We search 9 crystals with the fluorite structure for a Fermi velocity of 4.2 ×10⁵ m/s, within 0.2 ×10⁵ m/s, using LDA calculations in GPAW 26.7.0, one candidate after another.

Earlier calculations give the mean nearest-neighbour distance of each candidate, listed in the table below.

\begin{tabular}{lr}
\hline
candidate & mean nearest-neighbour distance (Å) \\
\hline
CO2 & 1.89 \\
RhO2 & 2.09 \\
PdSi2 & 2.48 \\
PtSi2 & 2.48 \\
PtGe2 & 2.58 \\
PtSn2 & 2.77 \\
CoSi2 & 2.29 \\
IrMo2 & 2.56 \\
NbO2 & 2.12 \\
\hline
\end{tabular}

For crystals with the fluorite structure, the mean nearest-neighbour distance and the Fermi velocity mostly rise together in earlier results, with a larger mean nearest-neighbour distance going with a higher Fermi velocity. The choice below follows this.

The first candidate is PdSi2, with a Fermi velocity of 7.7 ×10⁵ m/s. The result is too high, so the search moves to a smaller mean nearest-neighbour distance. For RhO2, with 2.09 Å, the value is 4.5 ×10⁵ m/s. That is too high, so the next candidate should have a smaller mean nearest-neighbour distance: CO2, with 1.89 Å. It gives 4.3 ×10⁵ m/s. That is within the tolerance, so this crystal is the answer, found after three runs.